# Exercise: a search through crystals of space group P1 for a chosen band gap

We have 13 crystals of space group P1 and want the one with a band gap of 2.156 eV, allowing 0.100 eV. The band gap is calculated with PBE in GPAW for one candidate at a time. The crystal structures had been relaxed with PBEsol before these calculations.

Each candidate comes with a known mean atomic mass, shown in this table.

| candidate | mean atomic mass (u) |
|---|---|
| Si8Ge2SnC | 41.7 |
| Ga12BiSb2As3P6 | 70.8 |
| Al2Ga3InN6 | 38.5 |
| ZnBe2Cd3Te6 | 98.9 |
| Al12BiSb2As3P6 | 49.5 |
| Mg4Si2GeSnN8 | 28.5 |
| Al4GaAs2P3 | 42.0 |
| MgZnSi2S6 | 33.8 |
| GeCO4 | 24.8 |
| KCrSbAsS7 | 46.6 |
| Y2Sc6AlGaN10 | 34.2 |
| In12BiSb2As3P6 | 93.4 |
| Sc2GeTe2Se2 | 82.2 |

To choose the next candidate, we use a trend seen in earlier results for crystals of space group P1: those with a higher mean atomic mass mostly have a smaller band gap. Our first run is for Al12BiSb2As3P6, which gives 0.620 eV. We need a higher result, which points to a lower mean atomic mass. GeCO4, with 24.8 u, gives 4.306 eV. A linear estimate gives a mean atomic mass of about 39.2 u for the target. The nearest remaining candidate is Al2Ga3InN6 (38.5 u), which gives 2.110 eV. The result is within the tolerance, and this crystal is the one the search was after.